## Finding the pressure that gives BaAl2SnO6 (P4/mmm) the right lattice parameter a

This search looks for the pressure that brings the lattice parameter a of BaAl2SnO6 (P4/mmm) to 3.7406 Å, to within 0.0040 Å, using r2SCAN in GPAW. Runs are available at 0, 4, 8 and 12 GPa and at no other settings.

To begin with, a run at 8 GPa gives 3.7625 Å. It is known that pressure usually shortens the lattice parameters. Since the value found so far is too high, the search shifts accordingly to 12 GPa, where the result is 3.7395 Å. That is within the tolerance, so the search ends there, after two runs.